# Which biaxial strain in the (10-10) plane gives MgZn2O3 (P3m1) the wanted density

At what biaxial strain in the (10-10) plane does the density of MgZn2O3 (P3m1) reach 4.868 g/cm³, within 0.010 g/cm³? Calculations with PBEsol in VASP 6.6.1 answer the question. The calculations could be run only at -3, -1.5, 0, +1.5 and +3 %.

The search begins at 0 %, which gives 4.737 g/cm³.

A known effect guides the next step: stretching a crystal usually lowers its density. The value so far is too low. So the search moves to −1.5 %. That run gives 4.803 g/cm³.

By a linear estimate, the target lies near −3.0 %. The next run uses the closest setting, −3 %. It returns 4.872 g/cm³.

This result is close enough to the target of 4.868 g/cm³. The search is over after three runs.